We search 9 films that contain indium for one with a surface energy of 0.353 J/m² to within 0.030 J/m², computing each candidate in turn with SevenNet-l3i5 in SevenNet.

Earlier calculations give the mean nearest-neighbour distance of each candidate:

| candidate | crystal structure | film | mean nearest-neighbour distance (Å) |
|---|---|---|---|
| GaInAs2(11-20) | P3m1 | 4.2 Å | 2.4730 |
| ScInCu2O4(11-20) | P-3m1 | 8.1 Å | 1.9027 |
| In2Pt(111) | antifluorite | 3.7 Å | 2.7698 |
| YScInN3(110) | I4mm | 4.7 Å | 2.2337 |
| Al2InN3(110) | Cmc2_1 | 14.7 Å | 1.9232 |
| MgIn2N2(11-20) | R-3m | 10.0 Å | 2.1715 |
| In3SbAsP(11-20) | P3m1 | 4.4 Å | 2.6439 |
| InAuO2(10-10) | R-3m | 4.8 Å | 2.0386 |
| GaIn2As2N(100) | I-4m2 | 4.0 Å | 2.2629 |

For films that contain indium, a lower surface energy has mostly been found together with a larger mean nearest-neighbour distance, and the selection relies on this.

Starting with ScInCu2O4(11-20), we obtain a surface energy of 0.848 J/m². This is too high, so a crystal with a larger mean nearest-neighbour distance follows: GaIn2As2N(100), with 2.2629 Å. It gives 0.420 J/m². Since the value lies above the target, we choose GaInAs2(11-20), a crystal with a larger mean nearest-neighbour distance (2.4730 Å). It returns 0.366 J/m². This is the crystal sought, and the search ends after three runs.